## Screening films that contain niobium for a target ionisation energy

One candidate at a time, PBEsol calculations in VASP give the ionisation energy of 9 films that contain niobium, until one reaches 6.803 eV within 0.080 eV.

Values of the band gap, known from earlier calculations, are available for every candidate:

| candidate | crystal structure | film | band gap (eV) |
|---|---|---|---|
| TaNbAg2O6(11-20) | R-3 | 10.9 Å | 1.7 |
| NbCrO4(100) | I-4m2 | 7.7 Å | 0.3 |
| NbInO4(001) | P2/c | 7.7 Å | 2.6 |
| NaNbO3(11-20) | R3c | 11.0 Å | 2.5 |
| Ba2LaNbO6(010) | C2/m | 6.1 Å | 2.4 |
| LiNbO3(11-20) | R3c | 10.3 Å | 3.1 |
| NbCoO4(110) | C2/m | 7.2 Å | 0.2 |
| NbVO5(010) | Cm | 9.2 Å | 1.6 |
| Li2TaNbO6(010) | Amm2 | 13.1 Å | 3.4 |

Earlier results for films that contain niobium show that those with a larger band gap mostly have a higher ionisation energy. The search uses this to choose the next candidate.

For TaNbAg2O6(11-20), the first candidate, the result is 5.662 eV.

To raise the result, the search moves to a larger band gap, choosing LiNbO3(11-20) (3.1 eV). Its result is 6.981 eV.

From the last two results, a linear estimate puts the target at about 2.9 eV in band gap. Among those left, NbInO4(001) is nearest at 2.6 eV, and its result is 6.616 eV.

Result of the search: no match. Over three runs, the computed values together with the search rule have placed the expected band gap between 2.6 eV and 3.1 eV, and no untried candidate is in that range. The closest value obtained is 6.981 eV for LiNbO3(11-20).